# Ga2InN3 (Cm): adjusting share of Ga replaced by Al to reach a set lattice parameter b

Task: find the share of Ga replaced by Al at which the lattice parameter b of Ga2InN3 (Cm) reaches 3.253 Å, within 0.003 Å. Calculations with PET-OMat-S+D3(BJ) in UPET answer this. Runs are possible only at 0, 25, 50, 75 and 100 %.

A first calculation at 25 % returns 3.285 Å. The value exceeds the target. To find the direction, a second run is made at 50 %. Result: 3.268 Å. A straight line through the last two runs reaches the target near 72 %. The nearest available setting is 75 %, which gives 3.252 Å. Here the search ends, since the result is within the tolerance.